### Searching crystals of three elements for a crystal with a wanted minimum direct gap

We search 11 crystals of three elements for one with a minimum direct gap of 3.064 eV (to within 0.100 eV), calculating candidates one by one with r2SCAN in the unnamed plane-wave code. Each candidate's mean atomic mass is already available, as shown below.

```
candidate          mean atomic mass (u)
YCuO2 (P6_3/mmc)                   46.1
HfPbO3 (P4mm)                      86.7
Ge2As2O (Cmc2_1)                   62.2
GaAlN2 (R3m)                       31.2
MgTa2O6 (C2/m)                     53.6
Pb3Se2S (Immm)                    135.3
GaAgO2 (P6_3/mmc)                  52.4
LiInTe2 (R3m)                      94.2
AgBiO2 (P4mm)                      87.2
HgCdTe2 (R3m)                     142.1
Lu4S5O (C2)                        87.6
```

Among crystals of three elements, a higher mean atomic mass has mostly gone with a smaller minimum direct gap in earlier results. We use this to pick candidates. Starting with HgCdTe2, we obtain a minimum direct gap of 0.152 eV. The value is too low, and HfPbO3, having a lower mean atomic mass of 86.7 u, is therefore examined. It gives 3.101 eV. This crystal is the one we were looking for, and the search ends here after two runs.